**A crystal with the wanted ionisation energy among films with (100) faces**

Question: which of 12 films with (100) faces has an ionisation energy of 8.11 eV, within 0.20 eV? The ionisation energy is calculated for one candidate at a time, with PBEsol in CP2K.

The table below gives the mean nearest-neighbour distance of the candidates as found in earlier calculations.

\begin{tabular}{lrrr}
\hline
candidate & crystal structure & film & mean nearest-neighbour distance (Å) \\
\hline
SiO2(100) & P4\_12\_12 & 7.5 Å & 1.6296 \\
VAlO4(100) & I-4m2 & 7.4 Å & 1.7615 \\
HfGeO4(100) & Cmmm & 9.7 Å & 1.9160 \\
GePbTe2(100) & – & 12 Å, Pb at the surface & 3.0141 \\
La2Zn2BiSbO2(100) & – & 8 Å, Bi at the surface & 2.4758 \\
YSc4N5(100) & C2/m & 9.3 Å & 2.0925 \\
InTlTe2(100) & I4/mcm & 12.6 Å & 3.0093 \\
Pb2SeS(100) & Pmn2\_1 & 8.6 Å & 2.8211 \\
GaIn2SbAs2(100) & Imm2 & 8.8 Å & 2.5663 \\
La2Zn2SbAsO2(100) & – & 8 Å, As at the surface & 2.4079 \\
ZnGeN2(100) & Pna2\_1 & 10.8 Å & 1.8668 \\
In3Sb2As(100) & I-4m2 & 4.5 Å & 2.7228 \\
\hline
\end{tabular}

Choice of candidate uses a trend from earlier results: among films with (100) faces, those with a larger mean nearest-neighbour distance mostly have a lower ionisation energy. Run 1 is La2Zn2BiSbO2(100). Result: 2.71 eV. The result lies below the target. The next candidate therefore has a smaller mean nearest-neighbour distance: SiO2(100), at 1.6296 Å, which gives 8.16 eV. This is the crystal that was looked for, so the search stops here.